Biaxial strain in the (110) plane required for a given volume per atom of ZrTi3O8 (P-4m2)

This entry determines the biaxial strain in the (110) plane at which the volume per atom of ZrTi3O8 (P-4m2) reaches 11.605 Å³, within 0.020 Å³, using PET-OMAD-S calculations in UPET 0.3.1. Runs exist for -3.6, -2.4, -1.2 and 0 % only.

A first calculation at 0 % returns 12.005 Å³.

So far the result is too high, and stretching a crystal usually gives it more volume. The search therefore moves to −1.2 %, which gives 11.879 Å³.

The last two runs, joined by a straight line, point to roughly −3.8 %. −3.6 % is the closest setting available and yields 11.617 Å³.

That result meets the target of 11.605 Å³ within the tolerance, so no further runs are needed.